**Crystals with the wurtzite structure: identification of a crystal with a specified band gap**

One candidate at a time, r2SCAN calculations in GPAW are used to find which of 14 crystals with the wurtzite structure reaches a band gap of 1.109 eV, to within 0.090 eV. Relaxation of the structures had been done with PBE in advance. For every candidate the mean atomic mass is known beforehand. It is given below.

| candidate | mean atomic mass (u) |
|---|---|
| AlP | 29 |
| InAs | 95 |
| ZnTe | 96 |
| CdSe | 96 |
| GaP | 50 |
| GaSb | 96 |
| AlSb | 74 |
| InSb | 118 |
| MgSe | 52 |
| HgTe | 164 |
| InN | 64 |
| GaN | 42 |
| PbSe | 143 |
| GeSn | 96 |

Earlier results for crystals with the wurtzite structure show that those with a higher mean atomic mass mostly have a smaller band gap. This trend, which holds for crystals with the wurtzite structure, was used to guide the choice.

The first candidate is HgTe. Its band gap comes out as 0.000 eV. Since the result is too low, InSb follows, its mean atomic mass being lower at 118 u. It gives 0.000 eV. To raise the value, AlSb is calculated (mean atomic mass 74 u, lower): 1.328 eV. From a straight line through the latest two points, a mean atomic mass of about 81 u is expected. InAs (95 u) is calculated next: 0.000 eV. Result after four runs: the interval from 74 u to 95 u is indicated for the mean atomic mass, but no candidate left untried lies inside it. The nearest value was 1.328 eV, found for AlSb. The search is recorded as ending without a match.